### Finding a match for a specified effective electron mass among crystals that contain mercury

To find a crystal among 12 crystals that contain mercury whose effective electron mass equals 0.120 mₑ within 0.010 mₑ, we calculated the effective electron mass candidate by candidate using PBEsol in SIESTA. Structural relaxation had been carried out separately with r2SCAN before the properties were computed.

The table below lists the minimum direct gap of each candidate, as known from earlier calculations.

| candidate | structure | minimum direct gap (eV) |
|---|---|---|
| MgCd2Hg3S6 | P3m1 | 0.391 |
| Zn4HgTe5 | R3m | 0.504 |
| Sr2HgB2O6 | R-3m | 1.564 |
| HgPb2B2O6 | R-3m | 1.764 |
| Ga2HgS4 | I-4 | 1.767 |
| Ba2HgB2O6 | R-3m | 1.836 |
| Ca2HgB2O6 | R-3m | 1.353 |
| In2HgS4 | I-4 | 1.260 |
| Mg3Hg2O5 | R-3m | 0.675 |
| Mg4Hg2SeS5 | P3m1 | 0.572 |
| Hg2Pb4SeS5 | P3m1 | 0.564 |
| Al2HgS4 | I-4 | 2.335 |

Earlier results for crystals that contain mercury show that those with a larger minimum direct gap mostly also have a larger effective electron mass, and this trend guided the choice among the candidates.

The search started with Al2HgS4, whose effective electron mass comes out as 0.259 mₑ. As the value lies above the target, the search continued with HgPb2B2O6, which has a smaller minimum direct gap of 1.764 eV and gives 0.406 mₑ. Unexpectedly in light of the rule of thumb, HgPb2B2O6 brings the value further from the target, implying that more than the minimum direct gap is involved. We then continued the search. As the value lies above the target, the search continued with MgCd2Hg3S6, which has a smaller minimum direct gap of 0.391 eV and gives 0.061 mₑ. A straight line through the last two results puts the target at a minimum direct gap of about 0.626 eV. Of those left, Mg3Hg2O5 comes nearest (0.675 eV), and it gives 0.173 mₑ. Going by a linear estimate through the last two results, the target lies at a minimum direct gap near 0.541 eV. Among the remaining crystals, Hg2Pb4SeS5 is closest with 0.564 eV, and it gives 0.123 mₑ. This candidate is accordingly the crystal in question, which brought the search to an end.